**Choosing from crystals of four elements on the basis of minimum direct gap**

The task is to find, among 10 crystals of four elements, one with a minimum direct gap of 0.45 eV to within 0.10 eV. Candidates are calculated one by one with PBEsol in GPAW. Before these calculations, the structures were relaxed with r2SCAN.

The known mean atomic masses of the candidates are as follows.

```
candidate	mean atomic mass (u)
ZnAg2SiS4 (Pmn2_1)	55
ZnBeGe2N4 (I-4)	34
ZnCu2SiTe4 (I-42m)	91
CsCdIBr2 (P4/mmm)	106
Al2GaSb2As (Imm2)	74
HfSiGeO6 (P2)	42
MgSiAs2O8 (Amm2)	28
SnPbCl2F2 (P4mm)	72
CaMg2CdSe4 (Cm)	65
BaSr2Ti3O9 (P-3m1)	40
```

For crystals of four elements, earlier calculations indicate that the minimum direct gap is mostly smaller where the mean atomic mass is higher. The selection of candidates follows this trend.

The first calculation, for MgSiAs2O8, yields 2.20 eV. The value lies above the target, so CaMg2CdSe4, whose mean atomic mass of 65 u is higher, is calculated next, giving 1.84 eV. With the result above the target, ZnCu2SiTe4 follows, having a mean atomic mass of 91 u, which is higher. Its result is 0.22 eV. The result falls short of the target. The next candidate is therefore Al2GaSb2As, whose mean atomic mass is lower at 74 u, and it yields 0.52 eV. With the target of 0.45 eV met within the tolerance, the search ends here, after four runs, with this crystal.